Selection of crystals of space group R3m that contain nitrogen by minimum direct gap

The question addressed here is which of 9 crystals of space group R3m that contain nitrogen has a minimum direct gap of 1.761 eV, within 0.040 eV. The minimum direct gap is calculated for one candidate at a time with WC in SIESTA 5.4.2.

The table below gives the mean atomic mass, known in advance, for every candidate.

```
candidate  mean atomic mass (u)
CuCSN                      30.4
YInN2                      57.9
ZrGe2N4                    41.8
Ge2SnN4                    45.7
Ge2SiN4                    32.8
TiGe2N4                    35.6
Sc4In3N7                   44.5
ScInN2                     46.9
GaInN2                     53.1
```

Prior results for crystals of space group R3m that contain nitrogen suggest that the minimum direct gap is mostly smaller where the mean atomic mass is higher, and the search makes use of this relation.

The initial candidate, Ge2SnN4, gives a value of 0.620 eV. As the result is too low, Ge2SiN4 is chosen next, its mean atomic mass of 32.8 u being lower. It produces 1.739 eV. With this value the search is complete, as this crystal meets the requirement.